To find which of 11 point defects in crystals that contain molybdenum reaches a change in volume per atom of 1.423 % to within 0.100 %, candidates were calculated in turn using PBE+D3(BJ) as implemented in the unnamed plane-wave code. The table below lists the candidates together with their distance to the site's neighbours, taken from earlier calculations.

```json
[
  {"candidate": "NbMoSeS3", "crystal structure": "P3m1", "defect": "Br-doped, cell of 24 atoms", "mean distance to neighbours (Å)": 2.61},
  {"candidate": "Mo4Te3Se2S3", "crystal structure": "Cm", "defect": "8.33% I", "mean distance to neighbours (Å)": 2.79},
  {"candidate": "W3MoTe8", "crystal structure": "Pm", "defect": "I-doped, cell of 24 atoms", "mean distance to neighbours (Å)": 2.85},
  {"candidate": "Mo4SeS7", "crystal structure": "Cm", "defect": "7.14% Cl", "mean distance to neighbours (Å)": 2.49},
  {"candidate": "WMoSe2S2", "crystal structure": "P3m1", "defect": "Ta-doped, cell of 24 atoms", "mean distance to neighbours (Å)": 2.50},
  {"candidate": "NbMoSe2S2", "crystal structure": "P-6m2", "defect": "25% Bi", "mean distance to neighbours (Å)": 2.99},
  {"candidate": "VMoS4", "crystal structure": "P-6m2", "defect": "Fe-doped, cell of 24 atoms", "mean distance to neighbours (Å)": 2.28},
  {"candidate": "TiReMo2S8", "crystal structure": "Pmm2", "defect": "P-doped, cell of 24 atoms", "mean distance to neighbours (Å)": 2.43},
  {"candidate": "Mo4Te3S5", "crystal structure": "P3m1", "defect": "Ta-doped, cell of 48 atoms", "mean distance to neighbours (Å)": 2.74},
  {"candidate": "WMoS2O2", "crystal structure": "P-6m2", "defect": "F-doped, cell of 24 atoms", "mean distance to neighbours (Å)": 2.23},
  {"candidate": "MoS2", "crystal structure": "P6_3/mmc", "defect": "Fe-doped, +0.75% biaxial strain in the (0001) plane, cell of 24 atoms", "mean distance to neighbours (Å)": 2.33}
]
```

In earlier results for point defects in crystals that contain molybdenum, the distance to the site's neighbours and the change in volume per atom mostly rise together, and this relation guided which candidate came next.

The initial candidate, NbMoSe2S2 with 25% Bi, has a calculated change in volume per atom of 4.083 %. As the value is above the target, Br-doped NbMoSeS3 is chosen next for its smaller distance to the site's neighbours of 2.61 Å, and it gives 0.394 %. A linear estimate from the two latest results places the target near a distance to the site's neighbours of 2.72 Å. The nearest remaining crystal is Ta-doped Mo4Te3S5 (2.74 Å), which yields 0.043 %. The outcome for Ta-doped Mo4Te3S5 runs counter to the expected trend, so the distance to the site's neighbours cannot be the sole guide. As the value is below the target, I-doped W3MoTe8 is chosen next for its larger distance to the site's neighbours of 2.85 Å, and it gives 1.399 %. Its result meets the target of 1.423 % within the tolerance, which identifies it as the crystal sought.